# On the biaxial strain in the (110) plane required for a target minimum optical phonon frequency in HfIn3N4 (Pm-3m)

The aim is to find the biaxial strain in the (110) plane that brings the minimum optical phonon frequency of HfIn3N4 (Pm-3m) to 106.37 cm⁻¹ within 0.50 cm⁻¹, using HSE06 calculations performed in the unnamed plane-wave code. The available runs are restricted to the settings -0.8, 0, +0.8 and +1.6 %.

Starting at 0 %, the calculation returns 105.41 cm⁻¹.

As the value is too low and its dependence on the setting is not yet known, the next run is placed at +1.6 %. It gives 67.83 cm⁻¹.

Since the last step increased the distance to the target, the setting is changed to −0.8 %, on the opposite side. The result is 108.05 cm⁻¹.

Neither −0.8 % nor 0 %, which are neighbours among the available settings, gives a result within the tolerance, although the target of 106.37 cm⁻¹ lies between them. The nearest is 0 % with 105.41 cm⁻¹. Interpolating linearly, the target would be reached at about −0.29 %.